This search looks among 11 crystals of space group P3m1 for a maximum zone-centre phonon frequency without LO shift of 359.2 cm⁻¹ within 30.0 cm⁻¹. Each candidate is calculated in turn with rev-vdW-DF2 in VASP. The table gives the known mean atomic mass of every candidate.

```
candidate  mean atomic mass (u)
WMoTe3Se                    124
Ag2PbBiI                    152
SnSO                         56
HgGeSe                      117
AlBSbN                       43
ZnPbSeS                      96
Ag2PbAsI                    125
Ag2PbPI                     116
Ag2PbSbI                    134
B2CO                         12
MgGeN2                       31
```

For crystals of space group P3m1, earlier results indicate that maximum zone-centre phonon frequency without LO shift mostly falls where mean atomic mass is higher. The search uses this to pick candidates. A first calculation on HgGeSe yields 180.2 cm⁻¹. Since the result is too low, ZnPbSeS is chosen next for its lower mean atomic mass of 96 u, and it gives 248.9 cm⁻¹. From the last two results, a straight line points to a mean atomic mass of about 62 u. Closest to that is SnSO, with 56 u, which gives 379.5 cm⁻¹. With 379.5 cm⁻¹, SnSO meets the target after three runs.